**Tuning the density of GaInSeS (P-6m2) through the pressure**

The question is at what pressure the density of GaInSeS (P-6m2) equals 5.5 g/cm³, give or take 0.1 g/cm³. Each run is a MACE-MPA-0+D3(BJ) calculation in MACE 0.3.16. Calculations can be done at 0, 2, 4 and 6 GPa and at no other setting.

Run one is at 0 GPa and yields 4.7 g/cm³. So far the result is too low. We know that pressure raises the density. That points to 2 GPa, which gives 5.0 g/cm³.

Going by a straight line through the last two results, the target should be near 5.3 GPa. At 6 GPa, the nearest setting, we get 5.5 g/cm³. Good enough. The search is finished.